The search varies the thickness of a film with (11-20) faces until the ionisation energy of ZnSiN2 (P3m1) matches 5.559 eV within 0.020 eV, using LDA in SIESTA 5.4.2. Only the settings 4.6, 6.1, 7.6 and 9.1 Å are available for this search.

The initial setting is 4.6 Å, and the result is 5.768 eV. The first result, from a setting at the end of the range, lies above the target. The remaining settings all lie on one side, and the search picks 6.1 Å from them. This run returns 5.572 eV. The value falls within the tolerance of the target, which ends the search.